Which of 12 crystals that contain gallium has a band gap of 1.454 eV, within a tolerance of 0.200 eV? To answer this, the band gap of individual candidates is calculated in turn with SCAN in VASP. Structural relaxation had been carried out beforehand with LDA, and the resulting structures were used without further change. For all candidates, the mean atomic mass is known in advance and is given below.

```
candidate          mean atomic mass (u)
GaIn3O6 (R3)                      51.02
AlGaInN3 (P2_1)                   42.26
Al3GaO6 (R3)                      24.67
La2AlGaO6 (C2/m)                  47.05
Ga2S3 (Imm2)                      47.13
GaInBiAs (P3m1)                  117.11
AlGaSbAs (P3m1)                   73.35
Ga6As5P (P3m1)                    68.66
La2AlGaSe6 (C2/m)                 84.84
AlGa2In2N5 (R3m)                  46.61
GaInAsN (P3m1)                    68.37
GaAl3As4 (Cm)                     56.29
```

Among crystals that contain gallium, a higher mean atomic mass has generally been found to accompany a smaller band gap in earlier results. The selection of candidates is guided accordingly.

The calculation for AlGaInN3, taken first, gives 2.236 eV.

This value is too high, so a crystal with a higher mean atomic mass is considered next: GaAl3As4, whose mean atomic mass is 56.29 u. It gives 1.418 eV.

With this result, the crystal sought has been found, the target of 1.454 eV having been met after two runs.